The aim was a lattice parameter a of 3.5896 Å for SiPbP2 (P3m1), to within 0.0070 Å, by adjusting the pressure. The calculations used r2SCAN+rVV10 in VASP. Runs are possible at 0, 2, 4 and 8 GPa and at no other settings.

At 0 GPa, the calculation gives 3.7301 Å. At this point the result is too high. It is known that pressure usually shortens the lattice parameters, so the search moves to 4 GPa. This gives 3.6531 Å. Linearly, the target would be reached at about 7.3 GPa. The nearest setting available is 8 GPa, and it yields 3.5859 Å. This lies within the tolerance, so the search ends here.